# The density of crystals of three elements and the search for a target value

Among 16 crystals of three elements, a crystal with a density of 14.08 g/cm³ is sought, with a tolerance of 0.40 g/cm³. Each candidate is calculated in turn, using PBEsol in VASP.

The candidates and their known mean atomic masses are listed below.

| candidate | mean atomic mass (u) |
|---|---|
| ScB4N5 (R3m) | 16 |
| SrGa2Se4 (Cccm) | 78 |
| GdInO3 (P3m1) | 64 |
| Be4Te3S (P-43m) | 56 |
| MgZn2S3 (Imm2) | 42 |
| In3Cu4Au (P-6m2) | 99 |
| Zr3Ti2O10 (C2/m) | 35 |
| CoAu2Sn (Heusler) | 143 |
| CsTaO3 (cubic perovskite) | 72 |
| FeCoPt (I4mm) | 103 |
| Mg3Zn2Se5 (C2/m) | 60 |
| Sc2ZnAl (P4/mmm) | 46 |
| RuSi3O8 (Immm) | 26 |
| CrNiO3 (R3c) | 32 |
| Ba3PbS4 (Pm-3m) | 93 |
| BiSbTe3 (R3m) | 143 |

For crystals of three elements, earlier results link mean atomic mass and density. Those with a higher mean atomic mass mostly have a higher density. This relation guides the choice.

The search starts with In3Cu4Au, which gives 9.63 g/cm³. Being below the target, this calls for a candidate with a higher mean atomic mass. CoAu2Sn, at 143 u, gives 14.25 g/cm³. This crystal is therefore the one that was sought.